### Finding the biaxial strain in the (001) plane that gives Mg3ZnO4 (P4/mmm) a chosen minimum direct gap

At what biaxial strain in the (001) plane is the minimum direct gap of Mg3ZnO4 (P4/mmm) equal to 3.651 eV, within 0.008 eV? PBEsol calculations in VASP give the answer. The available settings are -2.4, -1.6, -0.8 and 0 %, and no others can be run.

At 0 % the result is 3.500 eV.

Starting at the extreme setting left a value that is too low. Every remaining setting lies on one side. The next run uses -1.6 % and gives 3.612 eV.

By a straight line through the last two points, the target lies at about -2.16 %. -2.4 % is the nearest setting and gives 3.653 eV.

The target is met at -2.4 %, with 3.653 eV.